### Choosing the biaxial strain in the (0001) plane that gives PbSbAsO6 (P312) a target band gap

This search seeks the biaxial strain in the (0001) plane for which the band gap of PbSbAsO6 (P312) equals 2.73 eV within 0.04 eV. All runs are HSE06 calculations in VASP. The structures were not relaxed with the method used here but with PBEsol. Only the settings -2.4, -1.2, 0, +1.2 and +2.4 % are available for calculation.

At 0 %, the first run yields 3.18 eV.
The value lies too high. To find which way to go, the next run is at -2.4 %, and it gives 3.61 eV.
Drawing a straight line through the last two runs gives about +2.5 %. At +2.4 %, the nearest available setting, the result is 2.71 eV.
The deviation from 2.73 eV is within the tolerance. In total, the search took three runs.